For Co3NiGe2 (Pm), the task is to find the share of Ge replaced by Si at which the formation energy comes to -0.265 eV/atom, give or take 0.020 eV/atom. The runs were done with PBEsol in VASP. Keep in mind that we can only run the calculations at 0, 25, 50, 75 and 100 %, so the answer has to be one of those settings.

A first run at 75 % gives -0.476 eV/atom. The value is too low, but a single run cannot show which way the setting should change. A second run at 25 % gives -0.320 eV/atom. The last two points, joined by a straight line, hit the target at about 7 %. The nearest setting to that is 0 %, which comes out at -0.251 eV/atom. That is within the tolerance, so the search stops here.